Which of 16 point defects in crystals that contain nitrogen has a change in volume per atom of -1.89 %, within 0.20 %? We calculated the change in volume per atom for one candidate at a time with PBEsol in the unnamed code.

From earlier calculations, the candidates have the following distances to the site's neighbours:

| candidate | crystal structure | defect | mean distance to neighbours (Å) |
|---|---|---|---|
| ZrHfN2 | P-6m2 | Mo-doped, cell of 36 atoms | 2.2170 |
| Ta2CN | Cmc2_1 | S-doped, cell of 32 atoms | 2.3651 |
| Zr4HfN4 | I4/m | Ta-doped, cell of 36 atoms | 2.2073 |
| NbN | WC type | 25% Mo | 2.1968 |
| AlN | wurtzite | Se-doped, cell of 48 atoms | 2.3284 |
| ZrTiN2 | C2 | Fe-doped, cell of 32 atoms | 2.2088 |
| Hf2TiN3 | P2_1/m | S-doped, cell of 24 atoms | 2.4117 |
| VMoN2 | P-6m2 | Ta-doped, cell of 36 atoms | 2.1232 |
| MoN | P6_3mc | Mn-doped, cell of 32 atoms | 2.1184 |
| Ga2In2AsN3 | R3m | Mg-doped, cell of 32 atoms | 2.1048 |
| HfN | NiAs type | Se-doped, cell of 48 atoms | 2.4714 |
| Al3AsN2 | I-4m2 | 20% Se, −0.75% biaxial strain in the (001) plane | 2.3964 |
| ZrN | rock salt | 6.25% Ru | 2.2405 |
| TiN | rock salt | La-doped, cell of 54 atoms | 2.3223 |
| Hf3TiN4 | C2/m | C-doped, cell of 48 atoms | 2.1937 |
| Sc2AlGaN4 | I-4 | Ge-doped, cell of 32 atoms | 1.8871 |

Going by earlier results for point defects in crystals that contain nitrogen, candidates with a larger distance to the site's neighbours should mostly have a larger change in volume per atom, so the choice is made on that basis.

1. The search starts with Ta-doped VMoN2, giving 1.47 %.
2. Too high. A smaller distance to the site's neighbours should help, so Mg-doped Ga2In2AsN3 (2.1048 Å) comes next, giving -1.70 %.

So this is the one, and the search is complete after two runs.